Targeting a specified in-plane stress in SiC (P6_3mc) through control of biaxial strain in the (0001) plane

This search seeks the biaxial strain in the (0001) plane for which SiC (P6_3mc) has an in-plane stress of −10.1 GPa, with a tolerance of 0.9 GPa. Each run is a PBE calculation performed in VASP 6.6.1. Calculations are available only at the following settings: -1.6, -0.8, +0.8 and +1.6 %.

A first calculation is made at +1.6 % and returns 8.7 GPa. So far the value is too high. It is known that more stretching needs more tensile stress. The search therefore moves to +0.8 %, and the result is 4.5 GPa. A linear estimate from the last two runs places the target near −1.98 %. The closest setting available is −1.6 %, which yields −9.9 GPa. This agrees with the target of −10.1 GPa within the tolerance, and the search ends after three runs.